### GaS (single layer): minimum direct gap as controlled by biaxial strain in its plane

The aim is to find the biaxial strain in its plane at which GaS (single layer) has a minimum direct gap of 1.9 eV (tolerance 0.1 eV). Calculations were run with PBEsol in ABINIT. The available settings are limited to -3, -1.5, 0, +1.5 and +3 %.

Run 1 is at -1.5 % and gives 3.0 eV. Being too high, the first result leaves the direction open. A second run at -3 % returns 3.3 eV. Drawing a straight line through the last two results puts the target near +4.0 %. At +3 %, the nearest setting available, the value is 1.9 eV. The value is accepted, being within the tolerance, and the search ends.